On the biaxial strain in the (0001) plane required for a target mean nearest-neighbour distance in WMoSe4 (P-6m2)

Calculations with rev-vdW-DF2 in VASP 6.6.1 serve to establish the biaxial strain in the (0001) plane at which WMoSe4 (P-6m2) attains a mean nearest-neighbour distance of 2.549 Å, within 0.001 Å. The available runs are restricted to the settings -1, 0, +1 and +2 %.

Starting at 0 %, the calculation returns 2.543 Å. As the current value is too low and stretching a crystal usually moves its atoms apart, the search moves to +2 %. The result there is 2.556 Å.

A linear estimate from the last two runs places the target near +0.9 %. The closest setting available, +1 %, yields 2.549 Å. This lies within the tolerance, and the search is complete after three runs.